Selecting one of the films with (111) faces by its surface energy

The aim was to find, among 13 films with (111) faces, a crystal whose surface energy is 0.572 J/m² to within 0.090 J/m². Each candidate was calculated separately using LDA in Quantum ESPRESSO. The mean nearest-neighbour distance of each candidate is known from earlier calculations and is listed below.

```
candidate,crystal structure,film,mean nearest-neighbour distance (Å)
Ni(111),fcc,4.0 Å,2.380
FeNi3(111),Cu3Au type,8.0 Å,2.388
K2Se(111),antifluorite,4.3 Å,3.219
Au(111),fcc,9.3 Å,2.854
Al(111),fcc,16.2 Å,2.816
Al2Ru(111),antifluorite,13.3 Å,2.449
Cu2O(111),Pn-3m,12.1 Å,1.807
Nb(111),bcc,7.5 Å,2.652
Cs2TeCl6(111),Fm-3m,17.4 Å,2.757
In(111),fcc,10.7 Å,3.185
PbF2(111),fluorite,17.0 Å,2.454
YSn3(111),Cu3Au type,13.3 Å,3.113
ZnPt3(111),Cu3Au type,8.9 Å,2.683
```

Earlier results for films with (111) faces show that those with a larger mean nearest-neighbour distance mostly have a lower surface energy, and this is used to guide the choice of candidates.

1. Starting with Cu2O(111), the result is 1.088 J/m².
2. Since the result is above the target, I chose a crystal with a larger mean nearest-neighbour distance, namely Ni(111) (2.380 Å), which gave 2.508 J/m².
3. The result for Ni(111) moved away from the target, against the rule of thumb, so the mean nearest-neighbour distance is evidently not all that counts. Since the result is above the target, I chose a crystal with a larger mean nearest-neighbour distance, namely In(111) (3.185 Å), which gave 0.437 J/m².
4. Draw a straight line through the last two points. It reaches the target at a mean nearest-neighbour distance of roughly 3.133 Å. YSn3(111), at 3.113 Å, is the closest match left. It gives 0.587 J/m².

This crystal is accordingly the one that was being looked for, and no further candidates need to be examined.